## Screening of crystals of three elements by mean nearest-neighbour distance

Target for this search: a mean nearest-neighbour distance of 2.459 Å, within 0.030 Å, among 14 crystals of three elements. The candidates are calculated one by one with PW91 in GPAW 26.7.0. The mean atomic mass is already known for every candidate and is listed below.

| candidate | mean atomic mass (u) |
|---|---|
| ZnBe4Ag (F-43m) | 35 |
| Hf2TiSi6 (C222) | 64 |
| AlGa3P4 (Pmm2) | 45 |
| Si3Ge4Sn (P-43m) | 62 |
| GaInP2 (R3m) | 62 |
| AlAu2Sn (P-6m2) | 135 |
| CdAl2O4 (spinel) | 33 |
| In2AsP (P-4m2) | 84 |
| HfAlC2 (P4/mmm) | 57 |
| InAlN2 (P4/mmm) | 42 |
| HfSiC2 (P3m1) | 58 |
| Si4Ge3C (P-43m) | 43 |
| HfSiC2 (P6_3mc) | 58 |
| MgZn3O4 (Pm-3m) | 36 |

Earlier results for crystals of three elements show that those with a higher mean atomic mass mostly have a larger mean nearest-neighbour distance. This trend guides the choice of candidates here.

Starting with Hf2TiSi6, the result was 2.630 Å.

As the value is too high, the search moved to a lower mean atomic mass, choosing Si4Ge3C (43 u). The calculation gave 2.168 Å.

A linear estimate from the last two results placed the target at a mean atomic mass of about 56 u. The nearest candidate left was HfAlC2 (57 u), which gave 2.245 Å.

As the value is too low, the search moved to a higher mean atomic mass, choosing GaInP2 (62 u). The calculation gave 2.442 Å.

This identifies the crystal in question, and no further candidates were examined.